The task is to find, among 14 crystals with the rock-salt structure, a crystal whose band gap is 3.23 eV to within 0.20 eV. I run HSE06@PBE calculations in GPAW 26.7.0 for one candidate after another. The geometries were fixed in advance by a relaxation with PBE, and these calculations used them as they were. The table below gives the mean atomic mass of each candidate, which is known in advance.

```
candidate,mean atomic mass (u)
TlF,112
NaCl,29
KF,29
TlI,166
NaH,12
CaSe,60
MgSe,52
AgI,117
GaN,42
MgO,20
LiBr,43
MgS,28
LiCl,21
RbF,52
```

Among crystals with the rock-salt structure, a higher mean atomic mass mostly goes with a smaller band gap, as earlier results show. This tells me which candidate to try.

The first candidate is TlI. Its band gap comes out as 2.72 eV. The result lies below the target. Next I take AgI, with a lower mean atomic mass of 117 u, and obtain 1.76 eV. I expected AgI to come closer, but its result moved away from the target. The mean atomic mass is clearly not all that counts, so I continue. Since the value is too low, I choose a crystal with a lower mean atomic mass, namely TlF at 112 u. Its result is 3.28 eV. So this is the crystal the search was after, and I stop here.